**Matching a set maximum zone-centre phonon frequency without LO shift within a group of crystals of three elements**

Among 12 crystals of three elements, one with a maximum zone-centre phonon frequency without LO shift of 479 cm⁻¹ (tolerance 10 cm⁻¹) is sought. Each candidate is calculated in turn with PBE+D3(BJ) in the unnamed code.

Earlier calculations give the mean nearest-neighbour distance of each candidate:

| candidate | structure | mean nearest-neighbour distance (Å) |
|---|---|---|
| AlCuO2 | R-3m | 1.878 |
| Ga8Se5S3 | P3m1 | 2.421 |
| ReMoS4 | P-6m2 | 2.398 |
| TaWS4 | Cm | 2.422 |
| HfNCl | R-3m | 2.321 |
| Al2SeS | P-3m1 | 2.382 |
| ZrSeS | P3m1 | 2.598 |
| ScVCl8 | P2 | 2.282 |
| InAuF4 | Cmmm | 2.155 |
| CdPbI4 | P3m1 | 3.121 |
| Ti2CS2 | I4/mmm | 2.227 |
| Zr2Se3S | P3m1 | 2.641 |

Earlier results for crystals of three elements show that those with a larger mean nearest-neighbour distance mostly have a lower maximum zone-centre phonon frequency without LO shift. This guides the choice.

1. For AlCuO2, tried first, the maximum zone-centre phonon frequency without LO shift comes out at 750 cm⁻¹.
2. Above the target, so a larger mean nearest-neighbour distance is needed: Al2SeS, at 2.382 Å, gives 478 cm⁻¹.

This is the crystal sought. The search took two runs.